We want the biaxial strain in the (110) plane at which Zn2TeS (P-4m2) has a mean nearest-neighbour distance of 2.4525 Å, with a tolerance of 0.0008 Å. Each run is a PBE calculation in GPAW 26.7.0. For this question, the set of allowed settings is fixed: -2.25, -1.5, -0.75 and 0 %.

At 0 %, the first run gives 2.4681 Å.

The next run uses -1.5 % and gives 2.4574 Å. This choice follows from two facts: the value so far is too high, and stretching a crystal usually moves its atoms apart.

The linear estimate from the last two runs is about -2.19 %. At -2.25 %, the nearest available setting, the result is 2.4522 Å.

This result is within the tolerance, and the search ends after three runs.

For reference, the runs described so far are given below in the order of calculation.

| strain (%) | mean nearest-neighbour distance (Å) |
|---|---|
| 0 | 2.4681 |
| -1.5 | 2.4574 |
| -2.25 | 2.4522 |